## Searching point defects in crystals that contain selenium for a chosen maximum gap near the Fermi level

The search is for one of 11 point defects in crystals that contain selenium with a maximum gap near the Fermi level of 0.77 eV, give or take 0.02 eV. Each candidate is calculated in turn with PBE in the unnamed code.

The distance to the site's neighbours of every candidate is known from previous calculations. Here they are:

| candidate | crystal structure | defect | mean distance to neighbours (Å) |
|---|---|---|---|
| ZnCd2HgSe4 | Cm | Al-doped, cell of 32 atoms | 2.47 |
| Pb6Te2SeS3 | P2/m | Sb-doped, cell of 24 atoms | 2.94 |
| Sb4Te4SeS | P1 | As-doped, cell of 30 atoms | 2.78 |
| Zn2CdSe3 | P3m1 | Ga-doped, cell of 36 atoms | 2.58 |
| Cd6Te2SeS3 | P31m | P-doped, cell of 36 atoms | 2.52 |
| WMoSe4 | – | Sb-doped, sheet, cell of 36 atoms | 2.74 |
| Zn3Cd3Se2S4 | P3m1 | P-doped, cell of 36 atoms | 2.46 |
| GaCuSeS | Cc | Br-doped, +0.75% biaxial strain in the (001) plane, cell of 32 atoms | 2.70 |
| Zn3Hg2PbSe6 | Cm | Tl-doped, cell of 36 atoms | 2.88 |
| ZnAl2Se4 | I-4 | 25% Ge | 2.57 |
| Zn3Be2Te3Se2 | R3m | P-doped, cell of 30 atoms | 2.30 |

For point defects in crystals that contain selenium, earlier results show that distance to the site's neighbours and maximum gap near the Fermi level tend to move in opposite directions: a larger distance to the site's neighbours mostly means a smaller maximum gap near the Fermi level. We use this to pick the next candidate.

1. Our first calculation, for Ga-doped Zn2CdSe3, gives 0.51 eV.
2. The value lies below the target. A crystal with a smaller distance to the site's neighbours should help, so P-doped Zn3Be2Te3Se2 (2.30 Å) is next, giving 0.82 eV.
3. The result is above the target, so we turn to a crystal with a larger distance to the site's neighbours, namely P-doped Zn3Cd3Se2S4 (2.46 Å), which gives 0.90 eV.
4. With P-doped Zn3Cd3Se2S4, the value moved away from the target rather than toward it. The distance to the site's neighbours is a guide, not the whole answer, so we carry on. We are above the target. Next is ZnAl2Se4 with 25% Ge, with a larger distance to the site's neighbours of 2.57 Å. Its result is 0.76 eV.

That settles it: this crystal is the one we were after.